This section determines the strain along [110] under uniaxial stress at which the mean nearest-neighbour distance of Ge (diamond) reaches 2.4971 Å, within 0.0005 Å. The question is answered by calculations with rev-vdW-DF2 in CP2K. Calculations can be performed only at the following settings: -1, -0.5, 0, +0.5 and +1 %.

The search begins at +1 %, where the result is 2.5020 Å. The result so far is too high. The relation that stretching a crystal usually moves its atoms apart determines the side on which the search continues, and the calculation at +0.5 % yields 2.5016 Å. The last step went in the right direction but not far enough. The next run is therefore made at -0.5 %, further along, and gives 2.4968 Å. This agrees with the target within the tolerance, so no further calculation is required.

For reference, the runs are tabulated below in the order of their execution.

```
strain (%),mean nearest-neighbour distance (Å)
1,2.5020
0.5,2.5016
-0.5,2.4968
```